My aim was a crystal with a bulk modulus of 50.5 GPa, within 3.0 GPa, chosen from 10 crystals that contain calcium. I calculated each candidate's bulk modulus in turn with PET-OMAD-S in UPET 0.3.1.

Earlier calculations already give the mean nearest-neighbour distance of each candidate, and I have collected them in the table below.

| candidate | mean nearest-neighbour distance (Å) |
|---|---|
| CaI2 (Pnnm) | 3.085 |
| Ca2WSeO8 (I-4) | 1.842 |
| Ca4Au2PbBi (R-3m) | 3.116 |
| CaMg7Ge4 (P-43m) | 2.775 |
| SrCaPd4P4 (Cmmm) | 2.491 |
| SrCaO2 (P4/mmm) | 2.480 |
| Ca2WMoO8 (I-4) | 1.895 |
| SrCa3S (Pm-3m) | 3.053 |
| Ca2AgGe (Amm2) | 2.905 |
| Ca2ZnP2 (I4/mmm) | 2.451 |

In earlier results for crystals that contain calcium, a larger mean nearest-neighbour distance is mostly paired with a lower bulk modulus. I used that pattern to decide which candidate to try. The search opens with Ca2AgGe, whose bulk modulus turns out to be 38.6 GPa. The result is below the target, so I picked CaMg7Ge4, whose mean nearest-neighbour distance is smaller at 2.775 Å. It gives 46.3 GPa. Since the value is too low, I chose SrCaPd4P4, with a mean nearest-neighbour distance of 2.491 Å, which is smaller. The result is 116.1 GPa. So the trail goes cold. The rule behind my search, read together with the values already in hand, points to a mean nearest-neighbour distance somewhere from 2.491 Å to 2.775 Å. None of the untried crystals has one there. Of everything I computed, CaMg7Ge4 came nearest, with 46.3 GPa.